The target is a density of states near the Fermi level of 0.777 states/eV per atom, within 0.020 states/eV per atom. The candidates are 11 single layers that contain tellurium. Each run uses LDA in GPAW on one candidate. The mean nearest-neighbour distance of each candidate is known from earlier calculations. The table lists these values.

```
candidate,mean nearest-neighbour distance (Å)
ZrTe2,2.8535
HfTeSe,2.6955
CrTe2,2.6243
TaTeS,2.5431
VTeSe,2.5105
ZrNbTe2Se2,2.6515
Zr2PtSnTe8,2.7523
SnTe2,2.9054
MnGe2Te4,2.6803
TiTeSe,2.5727
ZrSn2Te6,2.8748
```

Among single layers that contain tellurium, a larger mean nearest-neighbour distance mostly goes with a lower density of states near the Fermi level. The search uses this to pick candidates. The search starts with ZrSn2Te6. The result is 0.337 states/eV per atom. The result is too low. So the search turns to a smaller mean nearest-neighbour distance. The choice is TaTeS, at 2.5431 Å. Its result is 0.777 states/eV per atom. The target of 0.777 states/eV per atom is reached within the tolerance. This crystal is the answer, found after two runs.